Here we search for the pressure that gives Ba2ZrRuO6 (P4/mmm) a change in volume per atom of −3.3 %, with a tolerance of 0.2 %, by running PET-OMat-S calculations in UPET. Runs are available at 1.5, 3, 4.5 and 6 GPa and at no other settings.

We start at 4.5 GPa and get −2.8 %. That is too high. With one run we cannot yet tell which way to go, so we try 1.5 GPa next and get −1.0 %. The straight line through our last two points crosses the target near 5.3 GPa. Running at 6 GPa, the closest setting, gives −3.6 %. None of the available settings gives a result within the tolerance. The target of −3.3 % falls between the results for 4.5 GPa and 6 GPa, which are neighbours. The closest is 6 GPa, with −3.6 %. Linear interpolation between the two results suggests the target would be met at about 5.4 GPa.